For TaAl2Ni (I4/mmm), the pressure giving a mean nearest-neighbour distance of 2.707 Å, with a tolerance of 0.001 Å, was searched for. The calculations were carried out at the PBEsol level using VASP 6.6.1. Runs are available at 0, 1.5, 3, 4.5 and 6 GPa only.

At 1.5 GPa, a value of 2.715 Å was obtained in the first run. So far the result is too high. It is known that pressure usually brings the atoms closer together. Accordingly, 3 GPa is chosen as the next setting, and 2.707 Å is obtained. The tolerance is met, and the search is concluded with two runs in total.